Among 11 crystals with the cubic perovskite structure, find one with a formation energy of -1.17 eV/atom to within 0.10 eV/atom. Each candidate needs its own rSCAN calculation in VASP 6.6.1.

The mean atomic mass of each candidate is known in advance. Here it is.

| candidate | mean atomic mass (u) |
|---|---|
| BaTiO3 | 46.64 |
| TlPbI3 | 158.46 |
| YAlO3 | 32.78 |
| HfPbO3 | 86.74 |
| KNbO3 | 36.00 |
| KTaO3 | 53.61 |
| CsSnI3 | 126.46 |
| LaAlO3 | 42.78 |
| RbCdBr3 | 87.52 |
| KBiO3 | 59.21 |
| CsSnBr3 | 98.27 |

Among crystals with the cubic perovskite structure, a higher mean atomic mass mostly goes with a higher formation energy. We use this to choose the next candidate. Our first choice is KNbO3. The calculation gives -2.69 eV/atom. That is too low. So we pick a crystal with a higher mean atomic mass: RbCdBr3, whose mean atomic mass is 87.52 u. It gives -1.50 eV/atom. The last two results, joined by a straight line, point to a mean atomic mass of roughly 101.81 u. Next: CsSnBr3 (98.27 u), result -1.43 eV/atom. A straight line through the last two results puts the target at a mean atomic mass of about 138.20 u. Of the candidates left, CsSnI3 comes nearest, at 126.46 u, and it gave -1.15 eV/atom. That matches -1.17 eV/atom. The search ends after four runs.